## Finding the biaxial strain in the (100) plane that gives TiAl (P4/mmm) a wanted in-plane stress

The task: find the biaxial strain in the (100) plane at which TiAl (P4/mmm) has an in-plane stress of −2.634 GPa, to within 0.600 GPa. Each run is an MEAM calculation in LAMMPS 22 Jul 2025. Keep in mind that runs can be done at -2.4, -1.2, +1.2 and +2.4 % and nowhere in between.

The search begins at −2.4 %, which gives −5.576 GPa.

Because more stretching needs more tensile stress, a value that is too low points to +1.2 %. That run gives 2.869 GPa.

From the last two runs, a linear estimate puts the target at about −1.1 %. At −1.2 %, the nearest available setting, the result is −2.856 GPa.

That is close enough to the target of −2.634 GPa, and we are done after three runs.